Task: among 10 point defects in crystals that contain molybdenum, find one with a defect formation energy of 3.13 eV (tolerance 0.10 eV). Method: LDA, in Quantum ESPRESSO, one candidate per run. Values of maximum shift of a host atom from earlier calculations are as follows.

```
candidate  crystal structure                                                                         defect  max. shift of a host atom (Å)
MoSiGe                  I4mm                                                   Mo vacancy, cell of 26 atoms                          0.094
Mo3Ge                  Pm-3n                                                   Ge vacancy, cell of 31 atoms                          0.052
TiAlMoC                P-6m2                                                   Ti vacancy, cell of 31 atoms                          0.102
MoN                 P6_3/mmc                                                    N vacancy, cell of 31 atoms                          0.055
WMoSi3Ge                P4mm                                            Si-on-Ge antisite, cell of 24 atoms                          0.025
MoTeSe                 P-3m1  Te-on-Se antisite, +1.2% biaxial strain in the (0001) plane, cell of 24 atoms                          0.059
WMo2Si6                 C222                                                   Mo vacancy, cell of 35 atoms                          0.112
Nb2W2Mo               I4/mmm                                            Mo-on-Nb antisite, cell of 25 atoms                          0.020
TaMoN2                 P-3m1                                                   Ta vacancy, cell of 35 atoms                          0.106
MoSeS                 P6_3mc                                                   Se vacancy, cell of 23 atoms                          0.049
```

In earlier results for point defects in crystals that contain molybdenum, the defect formation energy is mostly higher where the maximum shift of a host atom is larger. This is used to select among the candidates. First, the Mo-on-Nb antisite in Nb2W2Mo. Result: 0.12 eV. The result falls short of the target. Next: the Mo vacancy in MoSiGe, whose maximum shift of a host atom is larger (0.094 Å). Result: 3.18 eV. This meets the target of 3.13 eV, so the search ends with this crystal.